Dependence of the band gap of LuScO3 (P3m1) on the biaxial strain in the (0001) plane and choice of a working point

For LuScO3 (P3m1), the biaxial strain in the (0001) plane is to be found at which the band gap comes to 5.350 eV ± 0.005 eV. Each setting is calculated with HSE06 in VASP. All calculations start from structures that were relaxed earlier with PBEsol. The possible settings for a run are limited to 0, +0.8, +1.6 and +2.4 %, so the answer has to be found among these values.

A first calculation at 0 % returns 5.456 eV. The value obtained at the extreme setting used first is too high. This leaves only the settings on one side to be examined, beginning with +0.8 %, for which the calculation gives 5.420 eV. Assuming a straight-line dependence through the last two runs, the target would be met at about +2.36 %. At +2.4 %, the nearest available setting, the result is 5.352 eV. That is within the tolerance, and no further run is needed.